Screening of crystals that contain oxygen for a target minimum direct gap

The aim of this search is to identify, among 12 crystals that contain oxygen, one whose minimum direct gap equals 2.070 eV to within 0.090 eV. Each candidate was calculated individually with the unnamed code at the r2SCAN level.

For reference, the values of formation energy obtained in earlier calculations are summarised below for all candidates.

```
candidate,structure,formation energy (eV/atom)
SnO2,rutile,-1.8700
MgZn7O8,P3m1,-1.7868
Ca2LiReO6,Fm-3m,-2.4741
YCuO2,R-3m,-2.6012
ZnGaIn3CdO8,R3m,-1.7475
BaHf2SnO6,P4/mmm,-3.0909
MgSnO3,R-3,-2.3093
Cs2O,R-3m,-1.1215
SnSiO4,C2/m,-2.1738
Sr3MgNb2O9,P-3m1,-3.2093
AlGaO3,Cc,-2.5991
CaLaAgTeO6,F-43m,-1.8970
```

Among crystals that contain oxygen, a higher formation energy has in earlier results mostly gone with a smaller minimum direct gap. The selection of candidates was guided accordingly.

Starting with BaHf2SnO6, the calculated minimum direct gap is 3.335 eV. The value lies above the target. The next candidate, Ca2LiReO6, has a higher formation energy of −2.4741 eV/atom and yields 2.100 eV. This crystal meets the requirement, and no further candidates were examined.